Which of 15 crystals of space group R3 has a degree of spin polarisation near the Fermi level of 95 %, within 3 %? The degree of spin polarisation near the Fermi level is calculated for one candidate at a time with r2SCAN in VASP 6.6.1. The crystal structures had been relaxed beforehand with PBEsol.

The candidates and their mean atomic mass, which is already known, are given below.

| candidate | mean atomic mass (u) |
|---|---|
| Co3RuSi4 | 48.8 |
| MnRu3Ge4 | 81.1 |
| ZnCo4Ge3 | 64.9 |
| ScFe2BiO6 | 46.2 |
| LaInNi2O6 | 46.7 |
| V2AlGaO6 | 29.5 |
| Co3RuSi3Ge | 54.3 |
| Co3MoGe4 | 70.4 |
| Mn3MoGe4 | 68.9 |
| CdCuSn2O6 | 50.9 |
| ScTi2FeO6 | 29.3 |
| ScTi2BiO6 | 44.6 |
| NbCr2AlSe6 | 69.8 |
| Fe3PdPt3 | 122.7 |
| LaFe2RuO6 | 44.8 |

Earlier results for crystals of space group R3 show that those with a higher mean atomic mass mostly have a lower degree of spin polarisation near the Fermi level. This relation guides the choice of the next candidate.

1. ScTi2FeO6 is calculated first. Its degree of spin polarisation near the Fermi level is 100 %.
2. Since the value exceeds the target, the next candidate has a higher mean atomic mass. This is V2AlGaO6 (29.5 u), which yields 100 %.
3. The last value being too high, ScTi2BiO6 follows, with a higher mean atomic mass of 44.6 u. It returns 93 %.

This is the crystal that was sought, and the search ends here.